## Target minimum direct gap of Ga2SeS (P6_3mc) and the number of layers that yields it

Calculations with r2SCAN+D3(BJ) in GPAW determine at which number of layers the minimum direct gap of Ga2SeS (P6_3mc) comes to 1.63 eV within 0.06 eV. A preceding relaxation with PBE+D3(BJ) provides the crystal structures used here. The available settings are limited to 1, 2, 3 and 4 layers.

We start at 1 layer and obtain 2.83 eV.

Because the first run already sits at the end of the available range and its result is too high, the search continues on the one remaining side with 3 layers, which yields 1.87 eV.

Since the previous step falls short, we proceed in the same direction to 4 layers, which yields 1.62 eV.

This lies within the tolerance of the target, and the search ends here.